# Target density of states near the Fermi level for Zr2NCl (P-6m2): search over biaxial strain in the (0001) plane

The question for Zr2NCl (P-6m2) is which biaxial strain in the (0001) plane gives a density of states near the Fermi level of 0.40 states/eV per atom within 0.01 states/eV per atom. Runs with MS2 in VASP 6.6.1 settle it. Structures used here come from earlier relaxations with PBE. We can run the calculation at -1.2, 0, +1.2 and +2.4 %, but not at any other setting.

At -1.2 %, the first result is 0.34 states/eV per atom. Run one was made at the edge of the available settings. Its value was too low, which leaves settings on one side only. Setting 0 % comes next and gives 0.36 states/eV per atom. A linear estimate from the last two runs puts the target near +2.4 %. We run at +2.4 %, the closest available setting, and obtain 0.44 states/eV per atom. A straight line through the last two runs reaches the target at about +1.2 %. The nearest available setting is +1.2 %, which gives 0.40 states/eV per atom. With this, the target is met and the search is complete.